# Picking a crystal from crystals that contain titanium to match a set volume per atom

The task is to pick from 11 crystals that contain titanium one whose volume per atom is 14.5 Å³, to within 0.2 Å³. I run r2SCAN calculations in VASP for one candidate after another. For every candidate the mean atomic mass is known beforehand:

| candidate | mean atomic mass (u) |
|---|---|
| Zr2HfTiS8 (C2/m) | 55.4 |
| Ti2Si3Ge (Aem2) | 42.1 |
| TiInNi2 (Heusler) | 70.0 |
| La2TiRuO6 (P4/mmm) | 52.3 |
| Ti3PdSi4 (Pm) | 45.3 |
| TiW7 (Cmmm) | 166.8 |
| NaLaTi2O6 (Imm2) | 35.4 |
| Ti2TaPd3Ge3 (Amm2) | 90.4 |
| BaTiAl2O6 (R32) | 33.5 |
| ZrTiW2Si4 (Pmm2) | 77.4 |
| Ti3NO2 (P-3m1) | 31.6 |

Among crystals that contain titanium, a higher mean atomic mass has mostly gone with a larger volume per atom in earlier results, and this guides my choice.

First I calculate Zr2HfTiS8: 22.6 Å³. The value is too high, so the next candidate is Ti3NO2, with a lower mean atomic mass of 31.6 u. It yields 9.7 Å³. I draw a straight line through the last two results. It meets the target at a mean atomic mass near 40.5 u, so I take Ti2Si3Ge, with 42.1 u, and get 14.6 Å³. With this I have found the crystal for the target of 14.5 Å³ after three runs.